### Tuning the density of ZrSiO4 (I-4m2) by varying the biaxial strain in the (001) plane

The question was at which biaxial strain in the (001) plane ZrSiO4 (I-4m2) would have a density of 4.52 g/cm³, to within 0.01 g/cm³. Calculations with PBE in GPAW were used to answer it. Runs were possible only at the settings -3.6, -2.4, -1.2 and 0 %, so the calculations were limited to these values.

I started at 0 %, which gave 4.35 g/cm³. At this point the value was too low. From physics, stretching a crystal usually lowers its density. Following this, −2.4 % was run next and gave 4.46 g/cm³. The last two runs, joined by a straight line, pointed to about −3.7 %. Since the nearest available setting was −3.6 %, the run was made there. It gave 4.52 g/cm³. This was within the tolerance of the target, so the search ended.